I look for the share of Se replaced by S that gives SiGeSn2Se8 (single layer) an ionisation energy of 6.29 eV, within 0.04 eV. Method: HSE06@PBE, run in GPAW. I relaxed all crystal structures with PBE before these calculations. My choice is limited to 0, 25, 50, 75 and 100 %.

I start at 75 %. It gives 6.74 eV.

Too high. One run does not show which way to go, so I try 50 %. It gives 6.54 eV.

Drawing a straight line through the last two results, I expect the target at about 19 %. At 25 %, the nearest setting, the result is 6.37 eV.

The last step went the right way, only not far enough. At 0 % the result is 6.19 eV.

The search ends without a match. 0 % and 25 % are neighbouring settings whose results bracket 6.29 eV, yet both miss the tolerance. I keep 25 % as the closest, at 6.37 eV. Interpolating linearly, 6.29 eV would be reached at about 14 %.